We wish to know the thickness of a film with (101) faces at which the ionisation energy of SrAlGaSe4 (P4/nbm) comes to 6.295 eV, give or take 0.007 eV. Calculations with HSE06, carried out in the unnamed code, will settle the question. We are restricted to the settings 4.8, 7.2, 9.6 and 12 Å, since runs are possible at these and at no others.

The first run, at 4.8 Å, gives 6.224 eV.

With the first run made at a limit of the range and its value too low, settings on only one side are left for consideration. 7.2 Å is selected next. The result is 6.292 eV.

The value is now close enough to 6.295 eV, and no further runs are needed.